# Finding the biaxial strain in the (001) plane that gives GaAgSeS (I2_12_12_1) the wanted mean nearest-neighbour distance

The task is to find the biaxial strain in the (001) plane at which the mean nearest-neighbour distance of GaAgSeS (I2_12_12_1) reaches 2.3500 Å, within 0.0009 Å. We answer this with LDA calculations in CP2K. The settings we are able to run are -3, -2, -1 and 0 %, and no others.

The first run, at 0 %, gives 2.3624 Å. The result so far is too high. Since stretching a crystal usually moves its atoms apart, the next run uses -1 %, which gives 2.3574 Å.

Still short of the target, though moving the right way. At -2 %, further along, the result is 2.3527 Å. A linear estimate from the last two runs points to about -2.6 %. We take -3 %, the closest available setting, and get 2.3481 Å. No available setting hits the target. The settings -3 % and -2 % are neighbours, and 2.3500 Å falls between their results without either coming close enough. The best we have is -3 %, which gives 2.3481 Å. Interpolating linearly between them, the target would be reached at about -2.6 %.